Search over biaxial strain in the (100) plane for a given effective hole mass of BiSbSe3 (Cc)

At which biaxial strain in the (100) plane does the effective hole mass of BiSbSe3 (Cc) come to 0.65 mₑ, within 0.01 mₑ? Calculations with PBE in VASP 6.6.1 are used to answer this. The available settings are limited to -2, -1, 0, +1 and +2 %.

The search begins at 0 %, which gives 0.68 mₑ.

The value is too high. A single run gives no direction, so a second run follows at +1 %, giving 0.72 mₑ.

A linear estimate based on the last two runs gives roughly -0.8 %. The next run uses -1 %, nearest to that, and yields 0.65 mₑ.

This meets the target within the tolerance. The search ends after three runs.

The table lists the runs above in the sequence in which they were made.

| strain (%) | hole mass (mₑ) |
|---|---|
| 0 | 0.68 |
| 1 | 0.72 |
| -1 | 0.65 |